## Be2C (antifluorite): adjusting the biaxial strain in the (001) plane to reach a given bulk modulus

In this exercise we ask at which biaxial strain in the (001) plane the bulk modulus of Be2C (antifluorite) reaches 186.7 GPa, within 2.0 GPa. We answer the question with PBEsol calculations in Quantum ESPRESSO 7.5. Only -1.6, -0.8, 0, +0.8 and +1.6 % are available as settings for the runs, and any answer must be chosen from among them.

A first run at 0 % gives a value of 207.3 GPa. That is above the target, but one point is not enough to know in which direction to move. A second run at −1.6 % gives 230.5 GPa. A straight line through the last two runs reaches the target at about +1.42 %. The nearest available setting is +1.6 %, and it gives 185.6 GPa. This meets the target of 186.7 GPa within the tolerance, and the search is complete.